A crystal with an electron affinity of 4.194 eV, within 0.080 eV, is sought among 10 films that contain phosphorus. One candidate at a time is calculated with PBE in GPAW.

Previous calculations give the mean nearest-neighbour distance of all candidates. They are shown in the following table.

<table>
<tr><th>candidate</th><th>crystal structure</th><th>film</th><th>mean nearest-neighbour distance (Å)</th></tr>
<tr><td>CaCuP(11-20)</td><td>P6_3/mmc</td><td>6.1 Å</td><td>2.4725</td></tr>
<tr><td>AlIn2As2P(11-20)</td><td>P3m1</td><td>4.2 Å</td><td>2.4794</td></tr>
<tr><td>NaSrP(10-10)</td><td>P-62m</td><td>13.3 Å</td><td>2.9543</td></tr>
<tr><td>Al2InP2N(11-20)</td><td>P3m1</td><td>7.5 Å</td><td>2.1772</td></tr>
<tr><td>Na3P(0001)</td><td>P6_3/mmc</td><td>13.3 Å</td><td>2.9004</td></tr>
<tr><td>TaNbAsP(010)</td><td>Imm2</td><td>3.4 Å</td><td>2.4583</td></tr>
<tr><td>In3SbAsP(010)</td><td>Cm</td><td>8.9 Å</td><td>2.6259</td></tr>
<tr><td>BaCd2P2(11-20)</td><td>P-3m1</td><td>8.9 Å</td><td>2.7366</td></tr>
<tr><td>Al4InAs2P3(010)</td><td>Cm</td><td>8.0 Å</td><td>2.3967</td></tr>
<tr><td>In3AsP2(010)</td><td>Imm2</td><td>12.8 Å</td><td>2.5760</td></tr>
</table>

We rely on a trend found in earlier results for films that contain phosphorus. A larger mean nearest-neighbour distance there mostly comes with a smaller electron affinity. This trend informs which candidate to try.

Candidate 1 is AlIn2As2P(11-20). Its electron affinity is 3.594 eV. Too low a result calls for a smaller mean nearest-neighbour distance. The candidate Al4InAs2P3(010), at 2.3967 Å, gives 4.155 eV. The crystal therefore meets the target. No further candidates were examined.